# Ge3N4 (P31c): reaching a target density by varying the pressure

Using UPET 0.3.1 with PET-MAD-S 1.6, we search for the pressure at which the density of Ge3N4 (P31c) equals 5.482 g/cm³ to within 0.020 g/cm³. Keep in mind that runs are possible at 0, 4, 8 and 16 GPa and at no other settings.

The first run, at 0 GPa, gives 5.256 g/cm³.

The result is too low. Physics helps with the next choice here: pressure raises the density. Following this, we move to 4 GPa, which gives 5.369 g/cm³.

By a linear estimate through the last two runs, the target lies near 8.0 GPa. The run at 8 GPa, the nearest available setting, gives 5.476 g/cm³.

This value is close enough to the target, so the search is finished.